### Searching films that contain gallium for a chosen minimum direct gap

We have 13 films that contain gallium and want one whose minimum direct gap is 1.417 eV, plus or minus 0.070 eV. One candidate at a time, we calculate it with PBE in VASP.

Earlier calculations give us the mean nearest-neighbour distance for each candidate. They are collected here:

| candidate | crystal structure | film | mean nearest-neighbour distance (Å) |
|---|---|---|---|
| InGaZnO4(11-20) | R3m | 6.7 Å | 1.96 |
| Al3Ga2Sb5(11-20) | R3m | 4.4 Å | 2.64 |
| AlGa2P3(11-20) | P3m1 | 5.8 Å | 2.36 |
| GaP(110) | zinc blende | 15.6 Å | 2.37 |
| Al3Ga3Sb3As2P(10-10) | P31m | 18.8 Å | 2.50 |
| Sc5GaN6(100) | C2/m | 6.8 Å | 2.17 |
| GaAlP2(11-20) | P3m1 | 3.9 Å | 2.31 |
| Ga2PN(11-20) | R3m | 3.6 Å | 1.98 |
| Al2GaIn2P5(010) | Cm | 8.0 Å | 2.40 |
| Ga2O3(10-11) | R-3c | 8.4 Å | 1.87 |
| GaN(110) | zinc blende | 11.3 Å | 1.93 |
| AlGaIn2Sb4(11-20) | R3m | 11.4 Å | 2.75 |
| AlGaSbAs(11-20) | R3m | 6.4 Å | 2.53 |

We can lean on what is known for films that contain gallium. There, those with a larger mean nearest-neighbour distance have mostly shown a smaller minimum direct gap, and this guides the choice.

For the first run we take GaAlP2(11-20) and get 2.214 eV.

Since that's too high, we look for a larger mean nearest-neighbour distance. For Al3Ga2Sb5(11-20) the mean nearest-neighbour distance is 2.64 Å, and the result is 1.408 eV.

That is within the tolerance, so this crystal is the one we were looking for, found after two runs.